Of 8 crystals of three elements, one is sought whose maximum zone-centre phonon frequency without LO shift comes to 570.15 cm⁻¹, within 10.00 cm⁻¹. Each candidate is calculated in turn with optB86b-vdW in VASP.

The bulk modulus of each candidate is known from earlier calculations and is listed below.

| candidate | structure | bulk modulus (GPa) |
|---|---|---|
| Al4PN3 | P-43m | 153 |
| ZrRu3C | Pm-3m | 275 |
| Ca3SnO | Pm-3m | 60 |
| Sc2InN3 | P-3m1 | 196 |
| TaNbC2 | P4/mmm | 321 |
| YScN2 | P4/mmm | 182 |
| HgGeS | P3m1 | 23 |
| Sc2AlN3 | P-3m1 | 221 |

Among crystals of three elements, a higher bulk modulus has mostly gone with a higher maximum zone-centre phonon frequency without LO shift in earlier results, and the search uses this as a guide.

Starting with YScN2, the result is 525.53 cm⁻¹. The value is too low. With a higher bulk modulus of 221 GPa, Sc2AlN3 is next and gives 698.23 cm⁻¹. A linear estimate from the last two results points to a bulk modulus of about 192 GPa. The closest remaining candidate is Sc2InN3, at 196 GPa, which gives 614.13 cm⁻¹. After three runs, no crystal has been found. The results and the guiding rule place the bulk modulus of the wanted crystal between 182 GPa and 196 GPa. None of the remaining candidates has a bulk modulus in this interval. The nearest value, 614.13 cm⁻¹, belongs to Sc2InN3.